To find the share of Zr replaced by Ti that gives ZrH2 (I4/mmm) a transverse speed of sound of 2.349 km/s within 0.003 km/s, I ran PBEsol calculations in Quantum ESPRESSO. Runs are possible only at 0, 25, 75 and 100 %.

The first setting is 0 %. The result is 2.342 km/s. With the first run at the limit of the range giving a value that was too low, every remaining setting lies on one side of it. Next in line was 75 %, which gave 2.425 km/s. With the target between the results at 0 % and 75 %, the next setting is 25 %, giving 2.349 km/s. That is close enough to 2.349 km/s, so no further runs are needed.

Below is each run mentioned so far, in the sequence in which it was carried out.

```
share replaced (%)  transverse speed of sound (km/s)
0                                              2.342
75                                             2.425
25                                             2.349
```